Our aim was to locate the pressure at which Mo (bcc) has a Fermi velocity of 8.065 ×10⁵ m/s, allowing a deviation of 0.020 ×10⁵ m/s, and we did this through a series of PBE calculations in Quantum ESPRESSO. The calculations could only be carried out at 0, 3, 6, 9 and 12 GPa, so the answer has to be read from these settings.

At 3 GPa, the first calculation returned 7.909 ×10⁵ m/s. Since the value was below the target and one run alone gave no indication of direction, we tried 6 GPa next and obtained 7.994 ×10⁵ m/s. A linear estimate from the latest two points places the target at roughly 8.5 GPa, and the run at the nearest setting, 9 GPa, returned 8.075 ×10⁵ m/s. Since this is within the tolerance, the search was complete.